## Target lattice parameter a of CsF (rock salt): determination of the pressure

Target: a lattice parameter a of 5.84 Å for CsF (rock salt), within 0.01 Å, set by pressure. Runs use r2SCAN in VASP 6.6.1. Calculations are available only at 0, 1, 2, 3 and 4 GPa.

The first run, at 0 GPa, gives 6.01 Å. Because pressure usually shortens the lattice parameters, a value that is too high calls for a move to 2 GPa. That setting gives 5.89 Å.

The last two runs, joined by a straight line, reach the target at about 2.8 GPa. The run at 3 GPa, the nearest setting, yields 5.84 Å. The target 5.84 Å is met within the tolerance, which ends the search after three runs.